**Effect of biaxial strain in the (001) plane on the band gap of Na2Se (antifluorite)**

At which biaxial strain in the (001) plane does the band gap of Na2Se (antifluorite) equal 2.931 eV, within 0.009 eV? The question is answered by HSE06@PBE calculations in GPAW 26.7.0. These calculations used structures relaxed in advance with PBEsol. Runs are restricted to the settings 0, +1, +2 and +3 %.

At +2 %, the first run yields 2.806 eV. This value is too low, and a single run does not show which way to go. A second run is therefore made at +3 %, giving 2.744 eV. The straight line through the two most recent points crosses the target at about 0.0 %. A run at 0 %, the nearest available setting, gives 2.932 eV. This satisfies the tolerance. In total the search comprised three runs.